Locating a target ionisation energy among films with (11-20) faces that contain sulfur

Using r2SCAN in the unnamed code, candidates from 17 films with (11-20) faces that contain sulfur are calculated one after another to find an ionisation energy of 4.71 eV, within 0.07 eV. The table below lists the band gap for each candidate, taken from earlier calculations.

```
candidate             crystal structure                     film  band gap (eV)
Zn2Cd2SeS3(11-20)                   R3m                    4.0 Å          2.672
Zn2BeSe2S(11-20)                   P3m1                    9.5 Å          2.812
KBiS2(11-20)                       R-3m                   10.4 Å          1.439
GeSnSeS(11-20)                      R3m                    6.0 Å          0.986
In4CdSb4S(11-20)                    R3m                    4.5 Å          1.477
Hg2SeS(11-20)                      P3m1                    4.2 Å          1.576
Sn2SeS(11-20)                      R-3m                    8.4 Å          1.105
Zn4SeS3(11-20)                     P3m1                    7.7 Å          3.059
Zn7Al7As2P5S7(11-20)                  –  13 Å, As at the surface          2.165
MgZnSeS(11-20)                     P3m1                    6.0 Å          3.266
Zn2SeS(11-20)                      P3m1                    5.8 Å          3.012
MgZn4S5(11-20)                      R3m                    7.8 Å          3.247
Zn2Cd2HgS5(11-20)                   R3m                    6.0 Å          2.241
Zn3Hg2S5(11-20)                     R3m                    5.9 Å          2.142
MgCdSeS(11-20)                     P3m1                    8.3 Å          2.817
HgGeS(11-20)                       P3m1                   10.7 Å          1.257
Al2CS(11-20)                        R3m                   10.4 Å          1.232
```

Among films with (11-20) faces that contain sulfur, a larger band gap has mostly gone with a higher ionisation energy in earlier results. The choice of candidates follows this trend.

For Zn2Cd2HgS5(11-20), the first candidate, the ionisation energy comes out as 6.24 eV.

Since the result is above the target, the next candidate has a smaller band gap. The choice is Sn2SeS(11-20) (1.105 eV), which gives 4.74 eV.

With this result, the crystal sought has been found.